Finding the uniaxial strain along z that gives TlBiS2 (R-3m) a target volume per atom

Using the unnamed code at the PBEsol level, we searched for the uniaxial strain along z giving TlBiS2 (R-3m) a volume per atom of 25.51 Å³, within 0.03 Å³. The settings open to us are limited to -2.4, -1.8, -1.2, -0.6 and 0 %.

A first calculation at 0 % yields 26.13 Å³. At this stage the value is too high. Given that stretching a crystal usually gives it more volume, the next setting is −0.6 %, at 25.98 Å³. A straight line through the last two runs reaches the target at about −2.48 %. The nearest available setting is −2.4 %, which gives 25.51 Å³. That is within the tolerance of the target, so the search stops here.